Share of Zr replaced by Hf needed for a given distance to the site's neighbours in Zr2As3P (Pm)

At what share of Zr replaced by Hf does the distance to the site's neighbours of Zr2As3P (Pm) come to 2.8330 Å, within a tolerance of 0.0009 Å? Calculations with r2SCAN in the unnamed plane-wave code are used to find out. Calculations for this entry are available only at 0, 6.25, 12.5 and 25 %.

At 12.5 %, the starting point, the calculation yields 2.8187 Å. The result is below what is sought. To learn which way the setting should change, a second calculation is done at 0 %, which gives 2.8325 Å. The value is close enough to the target of 2.8330 Å, which ends the search after two runs.